At which pressure does the change in volume per atom of Cu6PtIr3 (P-6m2) reach -4.017 %, within 0.100 %? We answer this with calculations using SevenNet-0 in SevenNet 0.13.0. Only the settings 2, 4, 6 and 8 GPa can be used for the runs, so we have to pick from this list.

At 2 GPa, the first calculation gives -1.087 %. Here is what we know so far: the first run used the end of the range, and its value is too high. The remaining settings all lie on one side of it. Trying 4 GPa next, we get -2.124 %. Following a straight line through the last two runs, the target should be at about 7.7 GPa. So we try 8 GPa, the nearest available setting, and get -4.014 %. This result is within the tolerance, and we are done after three runs.